## Exercise: the pressure that gives ZrInCu2 (Heusler) a chosen volume per atom

Problem: for ZrInCu2 (Heusler), which pressure brings the volume per atom to 15.83 Å³ within 0.05 Å³? Each trial is a PBEsol calculation in VASP. Only the settings 0, 2, 4, 6 and 8 GPa can be used for runs.

Start at 0 GPa: the result is 15.97 Å³. With the value too high and given that pressure lowers the volume per atom, the search moves to 4 GPa. Result: 15.53 Å³.

By a straight line through the last two runs, the target lies at about 1.3 GPa. Running 2 GPa, the closest available, yields 15.74 Å³. Between 0 GPa and 2 GPa the result passes 15.83 Å³, but no available setting lies within the tolerance. Best: 2 GPa, giving 15.74 Å³. A straight line through the two results gives about 1.2 GPa for 15.83 Å³.